Selecting by minimum direct gap among crystals that contain nitrogen

In this section I look among 11 crystals that contain nitrogen for one whose minimum direct gap is 1.5 eV, to within 0.1 eV. Each candidate was calculated in turn with PBE, using GPAW 26.7.0 with local orbitals. The geometries come from an earlier relaxation with PBEsol. The table below gives the mean atomic mass of every candidate, which was known before the search began.

| candidate | mean atomic mass (u) |
|---|---|
| InAlN2 (P3m1) | 42.5 |
| HfGe2N4 (Pm) | 54.3 |
| AgPN2 (I-42d) | 41.7 |
| AlGaInN3 (Cmc2_1) | 42.3 |
| GaN (wurtzite) | 41.9 |
| LiPN2 (I-42d) | 16.5 |
| Ge2SnN4 (Pm) | 45.7 |
| Si3GeSn2N8 (Pm) | 36.2 |
| GaAlN2 (P3m1) | 31.2 |
| Si2N2O (Cmc2_1) | 20.0 |
| Ge3N4 (P6_3/m) | 39.1 |

To choose among the candidates, I rely on a trend seen in earlier results for crystals that contain nitrogen: where the mean atomic mass is higher, the minimum direct gap is mostly smaller.

For LiPN2, the first candidate, I obtain 4.8 eV. Too high. The next choice is therefore InAlN2, with a higher mean atomic mass of 42.5 u. Its result is 1.0 eV. On a linear estimate, the target corresponds to a mean atomic mass of about 39.1 u. Among the candidates not yet tried, Ge3N4 is closest with 39.1 u. Its result is 2.1 eV. A straight line through the last two results puts the target at a mean atomic mass of about 41.0 u. Of the remaining candidates, AgPN2 comes nearest, at 41.7 u, and it gives 2.8 eV. Against the tendency I had assumed, AgPN2 moves the value away from the target. This shows that the mean atomic mass does not determine everything. The search continues. Since the value exceeds the target, the next candidate should have a higher mean atomic mass. I chose AlGaInN3 (42.3 u) and obtained 1.5 eV. This is the crystal I was looking for, so the search ends here, after five runs.